The task was to find the biaxial strain in the (001) plane that brought the strain normal to the plane of YNi2B2C (I4/mmm) to -1.0 %, within 0.2 %. Each run was a PET-OMat-S calculation done in UPET. We could only run calculations at -2, -1, +1 and +2 %, so we limited the search to these settings.

We started at -1 % and got 0.9 %.

At this point the value was too high. We knew that a crystal that is stretched in a plane usually gets thinner across it, so we chose +2 % as the next setting, on the side that this pointed to. It gave -2.4 %.

We drew a straight line through the last two results. It crossed the target at about +0.7 %, so we ran the nearest available setting, +1 %, and got -1.1 %.

The value lay within the tolerance, and the search was complete after three runs.